Goal: find the share of O replaced by S at which ZnO (zinc blende) has a lattice parameter a of 4.9031 Å (±0.0300 Å). All runs used BLYP in SIESTA. Runs are only available at 0, 25, 50 and 75 %.

A first run at 50 % gives 5.1172 Å. That is too high, and one run doesn't tell which way to go, so I tried 0 %: 4.6740 Å. Drawing a straight line through the last two results gives about 26 %. At 25 %, the closest setting, the result is 4.8935 Å. That is close enough, so the search stops after three runs.